# The Young's modulus of crystals that contain zinc and the search for a prescribed value

Among 16 crystals that contain zinc, a crystal is sought whose Young's modulus is 70.3 GPa, to within 7.0 GPa. For this purpose the Young's modulus is calculated candidate by candidate with MACE-MPA-0 using MACE.

The table below lists the mean nearest-neighbour distance of the candidates, as obtained in earlier calculations.

```
candidate	structure	mean nearest-neighbour distance (Å)
MgZnCu2O4	Pm	1.97
Zn2SiGeP4	Pc	2.31
Mg9ZnCd2O12	C2/m	2.14
HfZnCu2Se4	I-4	2.47
MgZn2CdTe4	Cm	2.73
Mg4ZnO5	I4/m	2.12
Zn2Ni3Pd3N2	P4mm	2.09
Zn2CdTe3	Cmc2_1	2.72
MgZnPb2Sb4	I-4	2.74
TiZnCu2S4	Pmn2_1	2.32
ZnCoPt2O4	P2/m	1.95
Zn2Cd2HgS5	R3m	2.46
Zn6Te5O	P31m	2.39
Zn2SeS	P3m1	2.40
MgZn6O7	C2/m	2.15
Li2ZnSnS4	I-4	2.39
```

Among crystals that contain zinc, earlier results indicate that the Young's modulus is mostly lower where the mean nearest-neighbour distance is larger. The candidates are selected with this in mind. The calculation is first performed for MgZn6O7, yielding a Young's modulus of 184.7 GPa. To lower the result, a crystal with a larger mean nearest-neighbour distance is required, and HfZnCu2Se4, with 2.47 Å, is selected. It gives 43.0 GPa. A straight line through the last two points meets the target at a mean nearest-neighbour distance of about 2.41 Å. The candidate nearest to this among those left is Zn2SeS (2.40 Å), which gives 75.2 GPa. With 75.2 GPa, Zn2SeS meets the target of 70.3 GPa, after three runs.